The question is at which biaxial strain in the (100) plane the density of CuAg2Sn (Pmn2_1) reaches 9.92 g/cm³, within 0.01 g/cm³. Calculations with PBEsol in VASP answer it. Only the settings -1.6, -0.8, 0, +0.8 and +1.6 % are available for runs.

A first run at -1.6 % gives 9.99 g/cm³. The last result was too high. It follows from physics that stretching a crystal usually lowers its density. The search accordingly proceeds to -0.8 %. The run gives 9.92 g/cm³. The tolerance is met. The search concludes with two runs in total.